Target: density of 3.4 g/cm³, tolerance 0.1 g/cm³. Candidates: 9 crystals of space group R-3. Method: PBE. Program: VASP 6.6.1. Calculations are made one candidate at a time. For guidance, the previously known mean atomic mass of each candidate is listed.

```
candidate,mean atomic mass (u)
LiCuPO4,23.64
LiMnPO4,22.41
Tl6WO6,115.85
ZrMnB2O6,26.38
TlAsF6,49.16
VMnB2S6,31.99
AlGa3O6,33.21
Na2Sr6BiSbO12,49.75
La2MnFeO6,48.46
```

In earlier results for crystals of space group R-3, crystals with a higher mean atomic mass mostly also had a higher density, and this is used to direct the search. Run 1, LiMnPO4: 3.1 g/cm³. Since the value falls short of the target, the search moves to a higher mean atomic mass. ZrMnB2O6, at 26.38 u, gives 4.1 g/cm³. To lower the result, LiCuPO4 is chosen, whose mean atomic mass is lower (23.64 u). Its value is 3.4 g/cm³. With 3.4 g/cm³, LiCuPO4 fulfils the condition, and the search ends after three runs.